# Finding the biaxial strain in the (001) plane that gives Al3Ga2In3P8 (Cm) the wanted mean nearest-neighbour distance

Problem: at which biaxial strain in the (001) plane does the mean nearest-neighbour distance of Al3Ga2In3P8 (Cm) reach 2.380 Å, to within 0.002 Å? We answer this with PET-MAD-S 1.6 calculations in UPET 0.3.1. Keep in mind that calculations are available only at -1.5, -0.75, 0, +0.75 and +1.5 %, so the answer has to be one of these settings.

The calculation at 0 % comes out at 2.394 Å. So far the result is too high. Recall that stretching a crystal usually moves its atoms apart. Following that, we try -0.75 % next and obtain 2.387 Å. From the last two runs, a linear estimate gives roughly -1.50 %. The closest available choice is -1.5 %, where we find 2.379 Å. The result lies within the tolerance, and we are done.

To close, the table shows all runs in the order in which they were made.

| strain (%) | mean nearest-neighbour distance (Å) |
|---|---|
| 0 | 2.394 |
| -0.75 | 2.387 |
| -1.5 | 2.379 |